A crystal with a wanted effective hole mass among crystals of space group R-3m that contain selenium

Suppose an effective hole mass of 0.26 mₑ is required, within 0.02 mₑ. Which of 8 crystals of space group R-3m that contain selenium provides it? We calculate candidates one at a time, using CP2K with PBE. Earlier calculations give the following values of band gap for the candidates.

```
candidate   band gap (eV)
CaPb3Se2S2           0.73
SrPb3Se2S2           0.81
Li3AgSe2             1.43
LuYSe2F2             1.80
MgPb3Se4             0.38
MgPbSe2              0.90
Sr4Se3S              2.59
CsPt2Se3             1.03
```

Earlier results for crystals of space group R-3m that contain selenium show that those with a larger band gap mostly have a larger effective hole mass. This guides the choice of the next candidate.

For Li3AgSe2, the first candidate, the result is 0.59 mₑ.

To bring the result down, the search picks a crystal with a smaller band gap: CaPb3Se2S2 (0.73 eV). It gives 0.19 mₑ.

Next, a linear estimate gives a band gap of about 0.85 eV, and SrPb3Se2S2, with 0.81 eV, is the closest candidate left. It gives 0.22 mₑ.

Too low, then. Next is MgPbSe2, whose band gap of 0.90 eV is larger, and it yields 0.27 mₑ.

Since this crystal meets the target, the search is complete after four runs.